This part records a search among 14 crystals that contain oxygen for a Young's modulus of 151.6 GPa, within 7.0 GPa. Each candidate was calculated on its own with MACE-MPA-0+D3(BJ) in MACE 0.3.16.

Each candidate's volume per atom is known from earlier calculations and is given in the following table.

| candidate | volume per atom (Å³) |
|---|---|
| ZrHfGe2O8 (I-4m2) | 11.9 |
| CsScHf2O6 (Amm2) | 14.3 |
| Na2BiSbO4 (C2) | 15.1 |
| ErYV2O8 (I-4) | 12.0 |
| MgSn3O4 (P4mm) | 17.7 |
| PrSc3B4O12 (R32) | 11.1 |
| ScAl2Ga2In3O12 (R3) | 10.7 |
| NaLaAu4O8 (I-4) | 13.7 |
| Na2ZnSnO4 (C222_1) | 15.0 |
| Li2NbBiO6 (R-3) | 11.6 |
| Al2TeO6 (Cmmm) | 9.9 |
| Ca2TiSnO6 (R3) | 12.9 |
| Li2CdGeO4 (C222_1) | 12.5 |
| La2ScInO6 (P2_1/c) | 13.7 |

Among crystals that contain oxygen, the earlier calculations mostly pair a larger volume per atom with a lower Young's modulus. I applied this rule only to crystals that contain oxygen when choosing the next candidate.

1. I started with Li2NbBiO6, whose Young's modulus came out as 175.6 GPa.
2. Since the result was too high, the next candidate needed a larger volume per atom. I chose Li2CdGeO4, with 12.5 Å³, and got 80.0 GPa.
3. A linear estimate from the last two results points to a volume per atom of about 11.8 Å³. Among those left, ZrHfGe2O8 with 11.9 Å³ comes closest, and its result was 209.6 GPa.
4. A straight line through the last two results puts the target at a volume per atom of about 12.2 Å³. Of the candidates left, ErYV2O8 comes nearest with 12.0 Å³, and it gave 154.4 GPa.

That matches the target of 151.6 GPa within the tolerance, which makes this crystal the one sought. The search took four runs.